Using VASP at the PBEsol level, I search for the biaxial strain in the (001) plane that brings the density of Al2CdSe4 (I-4) to 4.535 g/cm³, with a tolerance of 0.006 g/cm³. I could only run calculations at -0.8, 0, +0.8 and +1.6 %, so the answer is restricted to these settings.

I begin at -0.8 %, where I find 4.553 g/cm³.

At this point my result was too high. It is known that stretching a crystal usually lowers its density, so the next setting I chose was +0.8 %, and it yielded 4.494 g/cm³.

A straight line through the last two runs reaches the target at about -0.31 %. The nearest available setting is 0 %, which gives 4.522 g/cm³.

I could not find a setting that reaches 4.535 g/cm³ within the tolerance. The neighbouring settings -0.8 % and 0 % bracket the target, yet both miss it. I report 0 % as the closest, at 4.522 g/cm³, and a straight line between the two results crosses the target at roughly -0.34 %.